This record asks which of 9 films with (010) faces has an electron affinity of 2.7 eV, to within 0.1 eV. The electron affinity is calculated for one candidate at a time with r2SCAN+D4 in the unnamed code. The candidates and their band gaps, as obtained in earlier calculations, are as follows:

| candidate | crystal structure | film | band gap (eV) |
|---|---|---|---|
| Mg2Zn3Te5(010) | R3m | 4.4 Å | 3.16 |
| ZnCd3O4(010) | C2/m | 4.9 Å | 0.24 |
| Ga4CdBi4S(010) | R3m | 6.6 Å | 0.39 |
| ZnBe3TeSe2S(010) | Cm | 11.4 Å | 2.15 |
| SrZnO2(010) | Pnma | 8.3 Å | 2.01 |
| AlGaIn2P4(010) | Cm | 10.1 Å | 1.38 |
| CsCN(010) | Amm2 | 11.5 Å | 4.91 |
| AlGaAsP(010) | Cm | 17.7 Å | 1.32 |
| Li3Al2GaO6(010) | C2/m | 8.5 Å | 4.11 |

Among films with (010) faces, a larger band gap has mostly gone with a smaller electron affinity in earlier results. The search used this as a guide.

The search begins with ZnCd3O4(010), whose electron affinity comes out at 4.6 eV.

Too high. Moving to a larger band gap, the search takes Mg2Zn3Te5(010), at 3.16 eV, which returns 2.7 eV.

This crystal is therefore the one sought, and the search ends here.